**Search over strain along [100] under uniaxial stress for a set transverse strain in Al3InAs2P2 (Pmm2)**

Calculations with r2SCAN, run in VASP, are used to find the strain along [100] under uniaxial stress at which Al3InAs2P2 (Pmm2) has a transverse strain of −0.41 % to within 0.04 %. Runs can be performed only at -1.6, -0.8, +0.8 and +1.6 %.

A first run at +0.8 % yields −0.20 %.

So far the value is too high. It is known that a crystal that is stretched in one direction usually shrinks across it. Accordingly, +1.6 % is tried next and gives −0.41 %.

That is close enough to −0.41 %, and the search finishes here.